Which of 13 crystals that contain sodium has a transverse speed of sound of 2.875 km/s, within 0.080 km/s? We calculate the transverse speed of sound for one candidate at a time, with PBEsol in VASP. The table shows the mean nearest-neighbour distance for each candidate. These values come from earlier calculations.

```
candidate	structure	mean nearest-neighbour distance (Å)
NaTiS2	R-3m	2.539
K2NaScF6	Fm-3m	2.226
Na2SnAs2S6	P-3	2.432
KNaTe	P4/nmm	3.244
Na2AgSn	F-43m	3.044
NaBi	P4/mmm	3.400
NaLiN2O6	R-3	1.461
Rb2NaInF6	Fm-3m	2.298
Na4IBr3	Pm-3m	3.028
NaNbO3	cubic perovskite	2.134
Cs3NaF4	Pm-3m	2.896
Na4ZnCdS4	I222	2.531
NaInS2	R-3m	2.694
```

Earlier results hold a useful hint for crystals that contain sodium. Those with a larger mean nearest-neighbour distance tend to have a lower transverse speed of sound. So the mean nearest-neighbour distance guides the search.

First we calculate Na2AgSn. Its transverse speed of sound is 1.762 km/s. The result is too low. A crystal with a smaller mean nearest-neighbour distance should help. We choose Na2SnAs2S6, at 2.432 Å, and get 2.242 km/s. The straight line through the last two results reaches the target at a mean nearest-neighbour distance of about 1.625 Å, and NaLiN2O6 (1.461 Å) is closest among those left. It gives 2.894 km/s. This crystal meets the target of 2.875 km/s. The search ends after three runs.